### Choice of biaxial strain in the (100) plane to reach a specified band gap for AlCuTe2 (I-42d)

Using GPAW with LDA, a series of runs is made to locate the biaxial strain in the (100) plane at which the band gap of AlCuTe2 (I-42d) matches 0.909 eV to within 0.010 eV. The geometries used here are not relaxed with the same method as the properties. They come from an earlier relaxation with HSE06. Runs may be carried out at -3, -1.5, 0, +1.5 and +3 %, and at no other settings.

A first calculation at +3 % returns 0.747 eV. Next is 0 %, which gives 0.938 eV. It was chosen because the first run, at an extreme of the range, gave a value below the target, so only one side of the range was left to search. With the results at 0 % and +3 % on either side of the target, +1.5 % is chosen as a point in between, giving 0.877 eV. The target of 0.909 eV falls between the results for 0 % and +1.5 %, two neighbouring settings, and outside the tolerance of both. The search therefore closes with no setting found. The nearest result is 0.938 eV, from 0 %, and a straight-line estimate places the target at about +0.7 %.

The table below gives each of the runs described above, in the order in which they were completed.

<table>
<tr><th>strain (%)</th><th>band gap (eV)</th></tr>
<tr><td>3</td><td>0.747</td></tr>
<tr><td>0</td><td>0.938</td></tr>
<tr><td>1.5</td><td>0.877</td></tr>
</table>